# Finding the pressure that gives YRh (CsCl type) a chosen lattice parameter a

The question here is which pressure brings the lattice parameter a of YRh (CsCl type) to 3.3936 Å within 0.0040 Å. It is answered with PBE calculations in ABINIT 10.8.3. At settings other than 0, 2, 4 and 8 GPa, no runs could be done.

The first run, at 8 GPa, gives 3.3615 Å.

Up to this point the value was too low. It is known that pressure usually shortens the lattice parameters, so the search moved to 4 GPa and obtained 3.3950 Å. This meets the target within the tolerance, which ended the search.